Among 11 crystals of the Cu3Au type, one with a density of 13.4 g/cm³, within 0.3 g/cm³, is to be found. Candidates are calculated one at a time with PBE in the unnamed plane-wave code. For guidance, the already known mean atomic mass of every candidate is tabulated below.

| candidate | mean atomic mass (u) |
|---|---|
| RePb3 | 202.0 |
| Sr3Pt | 114.5 |
| ZrP3 | 46.0 |
| Cs3Pt | 148.5 |
| Y3Cr | 79.7 |
| PbP3 | 75.0 |
| B3C | 11.1 |
| Mg3Be | 20.5 |
| Si3C | 24.1 |
| EuRu3 | 113.8 |
| Si3Cl | 29.9 |

Earlier results for crystals of the Cu3Au type show that those with a higher mean atomic mass mostly have a higher density. This was used to guide the choice. Sr3Pt is calculated first. Its density comes out as 5.6 g/cm³. Below target, so the next candidate has a higher mean atomic mass: RePb3 at 202.0 u, giving 13.3 g/cm³. This crystal matches the target, so the search is stopped. Total: two runs.